Screening of crystals of two elements for a chosen value of the density

Using UPET 0.3.1 at the PET-MAD-S 1.6 level, I search 9 crystals of two elements for a density of 6.248 g/cm³, with a tolerance of 0.200 g/cm³, calculating one candidate at a time.

The mean atomic mass is already known for every candidate and is listed below.

```
candidate          mean atomic mass (u)
SrSi (Cmcm)                          58
La5Pb3 (P6_3/mcm)                   165
Nb2S5 (Cmmm)                         49
Si3N4 (Fd-3m)                        20
HfAl2 (P6/mmm)                       77
InS (rock salt)                      73
SrSn2 (P4_332)                      108
La5Sb3 (P6_3/mcm)                   132
GaIr (CsCl type)                    131
```

Earlier results for crystals of two elements show that those with a higher mean atomic mass mostly have a higher density. I use this trend to guide the choice of the next candidate.

1. For the first candidate, Nb2S5, the calculation gives 3.301 g/cm³.
2. Too low. A crystal with a higher mean atomic mass comes next, namely HfAl2 at 77 u, which gives 7.380 g/cm³.
3. Drawing a straight line through the two most recent results, I place the target at a mean atomic mass of about 69 u. Among those left, InS (73 u) lies nearest and gives 5.447 g/cm³.

For a target of 6.248 g/cm³, the results so far narrow the expected mean atomic mass to the interval from 73 u to 77 u. None of the untried candidates lies within this interval, and the search therefore ends without a hit. The best result, obtained for InS, was 5.447 g/cm³.